Matching a desired minimum direct gap within a set of crystals of space group R-3m that contain sulfur

Our question is which of 9 crystals of space group R-3m that contain sulfur has a minimum direct gap equal to 2.3 eV, within a tolerance of 0.1 eV. We answer it by calculating one candidate at a time, with G0W0@PBE in VASP. These calculations start from crystal structures that had been relaxed with PBEsol.

The table below gives the mean atomic mass of each candidate, which is known in advance.

| candidate | mean atomic mass (u) |
|---|---|
| InTlS2 | 95.8 |
| LiYS2 | 40.0 |
| LiScS2 | 29.0 |
| CaMgS2 | 32.1 |
| BaMgS2 | 56.4 |
| TlBiS2 | 119.4 |
| SrMgS2 | 44.0 |
| RbScS2 | 48.6 |
| NaBiS2 | 74.0 |

For crystals of space group R-3m that contain sulfur, earlier results suggest a simple rule: where the mean atomic mass is higher, the minimum direct gap is mostly smaller. We let this rule guide the search.

To begin with, we calculate InTlS2 and find a minimum direct gap of 1.7 eV. The result falls short of the target. Following the rule of thumb, we move to a lower mean atomic mass and calculate NaBiS2, whose mean atomic mass is 74.0 u. The result is 2.3 eV. This is the crystal we were looking for, and the search ends here after two runs.